At which pressure does the lattice parameter c of VSi2B (R3m) come to 18.82 Å, within 0.01 Å? Calculations with PET-OMat-S in UPET answer the question. The data set contains runs at 0, 2, 4 and 8 GPa only.

We start at 0 GPa and obtain 19.00 Å. So far the result is too high. Because pressure usually shortens the lattice parameters, the next run uses 4 GPa and obtains 18.90 Å.

From a linear estimate through the last two points, the target lies near 7.2 GPa. We take 8 GPa, the nearest setting, and get 18.82 Å. This lies within the tolerance, so the search stops.